## The electronic permittivity of crystals that contain magnesium: a search for a wanted value

Here we search 12 crystals that contain magnesium for an electronic permittivity of 4.722, allowing 0.100. The calculations use PBEsol in Quantum ESPRESSO and treat one candidate at a time. We take the crystal structures as relaxed earlier with PBE.

For reference, we list the band gap of each candidate. These values come from earlier calculations.

```
candidate    structure  band gap (eV)
MgSe       zinc blende            2.4
Mg3ZnO4          P-43m            2.6
MgSiN2           I-42d            3.3
MgO          rock salt            4.4
SrMg2N2          P-3m1            1.7
Mg3ZnO4          Pm-3m            2.1
Mg4HfN4          P-43m            2.2
MgTe       zinc blende            2.2
Mg4ZrN4          P-43m            2.4
MgF2            rutile            6.7
Na2MgC2O6          R-3            4.4
Mg2TeSe          P-4m2            1.8
```

In earlier results for crystals that contain magnesium, crystals whose band gap is larger mostly have an electronic permittivity that is lower. This gives us a reasonable order in which to try the candidates.

Our starting candidate is Mg3ZnO4 (P-43m). Its electronic permittivity turns out to be 3.447. This is too low, so we turn to a crystal with a smaller band gap: SrMg2N2, whose band gap is 1.7 eV. It gives 6.217. We are above the target, and a crystal with a larger band gap comes next: MgSe, at 2.4 eV. Its result is 4.783. The result lies within the tolerance, which makes this the crystal sought. No further candidates need to be checked.